### Finding the right biaxial strain in the (100) plane for a chosen band gap in AlGa2As2P (I-4m2)

We want the biaxial strain in the (100) plane at which AlGa2As2P (I-4m2) has a band gap of 0.55 eV, to within 0.04 eV, and we find it with PBEsol calculations in VASP. The choice is limited to the settings that can actually be calculated, namely -3.6, -2.4, -1.2 and 0 %.

At 0 %, the first calculation comes out at 1.27 eV.

The opening run sat at one end of the range of settings, and its value was too high. With only one direction left to explore, we move to -2.4 %, which produces 0.88 eV.

A straight line through the last two runs reaches the target at about -4.4 %. The nearest available setting is -3.6 %, which gives 0.55 eV.

With this result inside the tolerance, the search is complete after three runs.